The task is to find, among 10 crystals with the half-Heusler structure, a crystal with a shear modulus of 94 GPa, within 3 GPa. The shear modulus is computed for one candidate after another, using PBEsol in the unnamed code.

We already know the formation energy for every candidate from earlier calculations. They are collected in the following table.

| candidate | formation energy (eV/atom) |
|---|---|
| HfNiSi | -0.842 |
| TiAlCu | -0.191 |
| RuWSi | -0.173 |
| TaNiSi | -0.381 |
| NbNiSi | -0.429 |
| InAgAu | -0.059 |
| TaIrGe | -0.594 |
| LaNiBi | -0.704 |
| PtIrSi | -0.686 |
| FeNiSb | 0.052 |

We can use a trend found in earlier results for crystals with the half-Heusler structure. In these crystals, the shear modulus is mostly lower where the formation energy is higher. That guides our choice. First we take TaNiSi. Its shear modulus is 79 GPa. Too low. Next comes TaIrGe, with a lower formation energy of -0.594 eV/atom. It yields 82 GPa. This is too low. So we choose a crystal with a lower formation energy: LaNiBi, with -0.704 eV/atom. It gives 42 GPa. The rule of thumb fails for LaNiBi. Its result lies further from the target. The formation energy is only a rough guide, and we continue. We are below the target. We therefore move to a lower formation energy. The candidate HfNiSi has -0.842 eV/atom and gives 94 GPa. That is close enough to 94 GPa. This crystal is our answer.